### Picking a crystal by its Young's modulus from crystals of four elements

To find which of 13 crystals of four elements has a Young's modulus of 84.92 GPa, within 10.00 GPa, we run PBEsol calculations in the unnamed plane-wave code on one candidate at a time.

Each candidate's volume per atom is known from earlier calculations and is shown below.

| candidate | structure | volume per atom (Å³) |
|---|---|---|
| Y2ScAlN4 | Cm | 12.31 |
| ZrHf2TaN4 | P3m1 | 11.22 |
| Y3Sc2InAs6 | P3m1 | 22.26 |
| TiSiN2O | Cc | 14.09 |
| In5SbAs3P | R3m | 28.85 |
| SrSn2PbO6 | P4/mmm | 13.44 |
| BaSrHf2O6 | P4/mmm | 14.10 |
| KNaGa2Te4 | I422 | 29.33 |
| Si3Ge4SnC8 | Fmm2 | 11.71 |
| YSc2In2N5 | Imm2 | 12.35 |
| CdPtTeSe | P4/mmm | 21.55 |
| Al3PtRhRu | P4mm | 13.47 |
| GaAgSnS4 | I-4 | 23.28 |

We can use a trend from earlier results: in crystals of four elements, a larger volume per atom usually comes with a lower Young's modulus.

We start with KNaGa2Te4. Its Young's modulus comes out as 32.51 GPa. That is too low, so the next crystal should have a smaller volume per atom: In5SbAs3P, with 28.85 Å³. It gives 63.95 GPa. The result is below the target, so we move to a smaller volume per atom. The crystal GaAgSnS4, at 23.28 Å³, gives 44.14 GPa. This is a step in the wrong direction: GaAgSnS4 breaks the rule of thumb. More than volume per atom matters here, and we keep looking. Since the value is too low, the next candidate has a smaller volume per atom: CdPtTeSe with 21.55 Å³, giving 89.14 GPa. This crystal meets the target within the tolerance, and the search ends after four runs.